Adjusting biaxial strain in the (001) plane to reach a chosen band gap in AlGa3AsP3 (Cm)

Goal: a band gap of 1.990 eV (within 0.010 eV) for AlGa3AsP3 (Cm), to be reached by adjusting the biaxial strain in the (001) plane. All runs used HSE06@PBE in GPAW. Structures used here came from an earlier relaxation with PBE. Settings available for the runs: 0, +0.8, +1.6 and +2.4 %. Nothing in between could be run.

Run 1 was made at 0 % and gave 2.163 eV. The result of the first run, made at an end of the range of settings, was too high. That left only the settings on one side. +1.6 % was tried next and gave 1.991 eV. That met the target within the tolerance. The search was closed after two runs.